Task: determine the biaxial strain in the (010) plane for which the band gap of NaLiB2F8 (Amm2) equals 10.575 eV to within 0.010 eV, using HSE06@PBE calculations in GPAW 26.7.0. Structural relaxation had been carried out beforehand with PBEsol. The available settings are -1, -0.5, 0, +0.5 and +1 %. Runs cannot be performed anywhere else.

Starting at 0 %, the calculation gives 10.471 eV.

Too low, but the direction cannot be judged from one point. A second run at -0.5 % gives 10.527 eV.

A straight line through the last two runs reaches the target at about -0.93 %. The nearest available setting is -1 %, which gives 10.575 eV.

That lies within the tolerance, and the search is complete after three runs.